### Debye temperature among crystals that contain sodium

Target: a Debye temperature of 424 K, within 10 K. Candidates: 9 crystals that contain sodium. Method: PET-OMAD-S in UPET, one calculation at a time.

Each candidate has a known mean nearest-neighbour distance from earlier work. The values are these:

| candidate | structure | mean nearest-neighbour distance (Å) |
|---|---|---|
| KNa3I4 | Pm-3m | 3.298 |
| NaSc2HgTe4 | P4/mmm | 2.977 |
| Na2CdPb | F-43m | 3.181 |
| Na2PtS2 | Immm | 2.595 |
| Rb2NaInF6 | Fm-3m | 2.300 |
| KNa3O2 | Pn-3m | 2.513 |
| NaSb2 | cubic Laves | 3.321 |
| NaSbN2 | R-3m | 2.253 |
| Na4HF3 | Pm-3m | 2.336 |

For crystals that contain sodium, a larger mean nearest-neighbour distance mostly goes with a lower Debye temperature. We use this to pick the next candidate.

Na2PtS2 is calculated first. It gives 182 K. The value falls short. The choice moves to a smaller mean nearest-neighbour distance: NaSbN2, at 2.253 Å. It gives 503 K. Linear estimate from the last two results: a mean nearest-neighbour distance of about 2.337 Å. The nearest remaining candidate is Na4HF3 (2.336 Å). Result: 491 K. Since the result is too high, the next candidate has a larger mean nearest-neighbour distance. This is KNa3O2, with 2.513 Å. Its result: 270 K. The search ends without a match. The results so far and the search rule place the wanted mean nearest-neighbour distance between 2.336 Å and 2.513 Å. No untried candidate has a mean nearest-neighbour distance in that range. The closest result was that of Na4HF3, at 491 K.